## Setting the density of Hf2TiCrN4 (Pmm2) through the choice of biaxial strain in the (100) plane

At which biaxial strain in the (100) plane does the density of Hf2TiCrN4 (Pmm2) come to 10.37 g/cm³, within 0.02 g/cm³? This is determined with PBEsol in VASP. Computations were restricted to -1.6, -0.8, 0, +0.8 and +1.6 %.

A first run at 0 % gives 10.42 g/cm³. Because stretching a crystal usually lowers its density, a value that is too high calls for +1.6 %. This gives 10.18 g/cm³. The target lies between the results at 0 % and +1.6 %, so the next run is at +0.8 %, between them. It gives 10.30 g/cm³. Neither 0 % nor +0.8 %, which are neighbours among the available settings, gives a result within tolerance, although the target 10.37 g/cm³ lies between their results. Of the two, 0 % is closer, with 10.42 g/cm³. A linear estimate places the target at about +0.33 %.

The runs described above are summarized in the following table, in order of execution.

```
strain (%)  density (g/cm³)
0                     10.42
1.6                   10.18
0.8                   10.30
```